Target: a mean nearest-neighbour distance of 2.6495 Å ± 0.0020 Å for AlAgTe2 (I-42d). The setting varied is biaxial strain in the (100) plane, and each run is a PET-MAD-S 1.6+D3(BJ) calculation in UPET 0.3.1. The available settings are limited to -3, -1.5, 0, +1.5 and +3 %.

The first run, at 0 %, gives 2.6584 Å. The current value is too high, and stretching a crystal usually moves its atoms apart. The search therefore continued with -3 %, which produced 2.6411 Å. A straight line through the last two runs reaches the target at about -1.5 %. The nearest available setting is -1.5 %, which gives 2.6494 Å. This is within the tolerance of the target, so the search ends here.